We search 16 crystals that contain niobium for a mean nearest-neighbour distance of 2.520 Å, within 0.040 Å. Each candidate needs its own calculation. These use PBEsol in SIESTA.

Each candidate comes with a known mean atomic mass. Here are the values.

```json
[
  {"candidate": "Ba3SrTaNbO9", "structure": "P3m1", "mean atomic mass (u)": 61.16},
  {"candidate": "TiNb2WC4", "structure": "P3m1", "mean atomic mass (u)": 58.20},
  {"candidate": "NbAu3Te3Se", "structure": "R3m", "mean atomic mass (u)": 143.20},
  {"candidate": "ScNbGe2O6", "structure": "Amm2", "mean atomic mass (u)": 37.91},
  {"candidate": "NbRuO4", "structure": "I-4m2", "mean atomic mass (u)": 43.00},
  {"candidate": "NbW2Si3Ge3", "structure": "I4mm", "mean atomic mass (u)": 84.75},
  {"candidate": "TaNbWMo3", "structure": "Cmm2", "mean atomic mass (u)": 124.26},
  {"candidate": "NbInTe4", "structure": "Imma", "mean atomic mass (u)": 119.69},
  {"candidate": "NbP", "structure": "I4_1md", "mean atomic mass (u)": 61.94},
  {"candidate": "NbVO4", "structure": "Cmmm", "mean atomic mass (u)": 34.64},
  {"candidate": "NbV2N3", "structure": "P-6", "mean atomic mass (u)": 39.47},
  {"candidate": "TiNb4C2N3", "structure": "R-3m", "mean atomic mass (u)": 48.55},
  {"candidate": "Nb2V2CN3", "structure": "Cmmm", "mean atomic mass (u)": 42.72},
  {"candidate": "YNb5VSn6", "structure": "Cmm2", "mean atomic mass (u)": 101.28},
  {"candidate": "TiNb2MoN4", "structure": "P-3m1", "mean atomic mass (u)": 48.21},
  {"candidate": "NbV3O8", "structure": "C2/m", "mean atomic mass (u)": 31.14}
]
```

Earlier data on crystals that contain niobium help here. In these, the mean nearest-neighbour distance is mostly larger where the mean atomic mass is higher. This tells us which candidate to try.

We start with Nb2V2CN3. The result is 2.107 Å.

The result is below the target. The next candidate should have a higher mean atomic mass. We take NbW2Si3Ge3, whose mean atomic mass is 84.75 u. It gives 2.657 Å.

Draw a straight line through the last two points. It meets the target at a mean atomic mass of about 74.28 u. We take NbP, with 61.94 u, which gives 2.522 Å.

The target of 2.520 Å is met by NbP, with 2.522 Å. In total we made three runs.